The aim is to find the biaxial strain in the (001) plane that brings the density of CdCu2SnO4 (C2/m) to 6.130 g/cm³, to within 0.010 g/cm³. Each run is a calculation with PBE+D3(BJ) in CP2K. Calculations are available only at -2, -1, 0, +1 and +2 %.

The first run, at -2 %, gives 6.188 g/cm³. So far the value is too high. It is known that stretching a crystal usually lowers its density, and this points to 0 % as the next setting. The calculation there gives 6.064 g/cm³. A straight line through the last two runs reaches the target at about -1.1 %. The nearest available setting is -1 %, which gives 6.124 g/cm³. The target is reached within the tolerance, and the search finishes here.